# Adjusting pressure to reach a chosen change in volume per atom in VMoN2 (P4/mmm)

Using GPAW 26.7.0 with PBEsol, the search determines the pressure at which the change in volume per atom of VMoN2 (P4/mmm) equals -3.89 %, within a tolerance of 0.20 %. Runs are possible only at the following settings: 5, 10, 15 and 20 GPa.

Starting at 5 GPa, the workflow obtains -1.38 %.

With the starting setting at the edge of what is available and its result above the target, the search can only proceed in one direction. It moves to 10 GPa, where the calculation returns -2.67 %.

A straight line through the last two runs reaches the target at about 14.7 GPa. The nearest available setting is 15 GPa, which gives -3.88 %.

Since the result falls inside the tolerance, the search is complete after three runs.